Target: a volume per atom of 20.98 Å³ (within 0.03 Å³) for BeTe (zinc blende). The pressure is varied and each setting is calculated with PET-OMAD-S+D3(BJ) in UPET. Calculations are available only at 0, 0.5, 1, 1.5 and 2 GPa.

At 0 GPa, the starting point, the result is 21.31 Å³. The current result is too high, and pressure lowers the volume per atom. The search therefore moves to 0.5 GPa. This gives 21.15 Å³. The last two results, joined by a straight line, point to about 1.03 GPa. At 1 GPa, the nearest setting, the result is 20.99 Å³. This satisfies the tolerance. No more settings are tried.